The question is at which share of Al replaced by Ga the lattice parameter a of InAlN2 (P3m1) reaches 3.291 Å, within 0.002 Å. I approached it with LDA calculations in Quantum ESPRESSO. Calculations can only be run at the following settings: 0, 33.3, 66.7 and 100 %.

At 66.7 %, the calculation gives 3.304 Å. Too high, but with only one run the direction is unknown. A run at 100 % gave 3.320 Å. A straight line through the last two runs reaches the target at about 40 %. The nearest available setting is 33.3 %, which gave 3.291 Å. That is close enough to the target of 3.291 Å, and the search concludes after three runs.